For ZrTi2Pb3O9 (Cmmm), the pressure giving a lattice parameter a of 5.582 Å within 0.004 Å is sought by calculation (r2SCAN+rVV10, the unnamed code). Runs can be set up at 0, 2, 4, 6 and 8 GPa. Intermediate settings are not possible.

The first calculation, at 0 GPa, yields 5.659 Å.

The value is too high. Pressure usually shortens the lattice parameters, so the search moves to 2 GPa, which gives 5.637 Å.

Still short of the target. Next run further on, at 6 GPa: 5.597 Å.

Straight-line estimate: 7.5 GPa. Next run at the nearest available setting, 8 GPa. Result 5.579 Å.

That meets the target 5.582 Å within tolerance. Search stopped after four runs.